The question was which of 10 crystals that contain selenium has an elastic constant C44 of 26.9 GPa, within 0.8 GPa. The elastic constant C44 was calculated with PBEsol in Quantum ESPRESSO, for one candidate at a time.

For each candidate the volume per atom was known beforehand from earlier calculations, as shown in the following table.

| candidate | volume per atom (Å³) |
|---|---|
| CdSe (wurtzite) | 28.233 |
| Cd3TeSeS (P3m1) | 28.996 |
| ZnHgSe2 (R3m) | 25.479 |
| Ba3GeSe4 (Pm-3m) | 32.589 |
| Be5CdSe6 (P3m1) | 18.522 |
| ZnSe (zinc blende) | 22.282 |
| LiGeBSe4 (I-4) | 22.061 |
| MgZnSeS (P3m1) | 22.404 |
| ZnAlInSe4 (I-4) | 24.830 |
| NbCu3Te3Se (R3m) | 24.351 |

For crystals that contain selenium, a larger volume per atom has been found in earlier results to go mostly with a lower elastic constant C44. The choice was guided by this.

For NbCu3Te3Se, the first candidate, the elastic constant C44 came out as 23.8 GPa. Too low, so the search moved to a smaller volume per atom, choosing MgZnSeS at 22.404 Å³. It gave 16.9 GPa. Against the rule of thumb, MgZnSeS took the result further from the target. Evidently the volume per atom is not the only thing that matters, and the search went on. To bring the result up, Be5CdSe6 was taken next, as its volume per atom of 18.522 Å³ is smaller. It gave 32.0 GPa. To bring the result down, LiGeBSe4 was taken next, as its volume per atom of 22.061 Å³ is larger. It gave 26.6 GPa. This crystal is therefore the one that was looked for, and the search was ended there.